### Finding the biaxial strain in the (001) plane that gives Li4ZrTiSi2O10 (P4mm) a target effective electron mass

Target: an effective electron mass of 2.72 mₑ for Li4ZrTiSi2O10 (P4mm), to within 0.02 mₑ, by varying the biaxial strain in the (001) plane. Calculations were done with LAK in VASP. We can carry out calculations at -2.4, -1.2, 0, +1.2 and +2.4 %, and at no other settings.

The run at 0 % comes out at 2.48 mₑ.

This falls short of the target. To find the direction, a second run at -2.4 % was needed, and it gives 2.30 mₑ.

From the last two runs, a linear estimate gives roughly +3.2 %. The run at +2.4 %, the closest available, yields 2.72 mₑ.

That falls within the tolerance, which ends the search after three runs.

The full sequence of runs is set out below in the order in which they were made.

```
strain (%)	electron mass (mₑ)
0	2.48
-2.4	2.30
2.4	2.72
```